Selection by volume per atom among crystals with the cubic perovskite structure

Which of 11 crystals with the cubic perovskite structure has a volume per atom of 29.11 Å³, within 0.80 Å³? The volume per atom is calculated with PBEsol in VASP, one candidate at a time. The mean atomic mass of each candidate is already known:

| candidate | mean atomic mass (u) |
|---|---|
| BeTeSe3 | 75 |
| KTaO3 | 54 |
| TlSnCl3 | 86 |
| CaAgI3 | 106 |
| KMgBr3 | 61 |
| HfPbO3 | 87 |
| KZnF3 | 32 |
| RbAsS3 | 51 |
| ZnTlBr3 | 102 |
| KBiO3 | 59 |
| NaMgF3 | 21 |

Among crystals with the cubic perovskite structure, those with a higher mean atomic mass have mostly had a larger volume per atom in earlier results, and the choice of candidates follows this. CaAgI3 comes first and gives 35.68 Å³. Too high, hence a lower mean atomic mass. TlSnCl3, at 86 u, gives 32.75 Å³. The last two results, joined by a straight line, reach the target at a mean atomic mass of about 61 u. Of the remaining crystals, KMgBr3 with 61 u is closest. It gives 29.28 Å³. The value falls inside the tolerance, so the search stops with this crystal.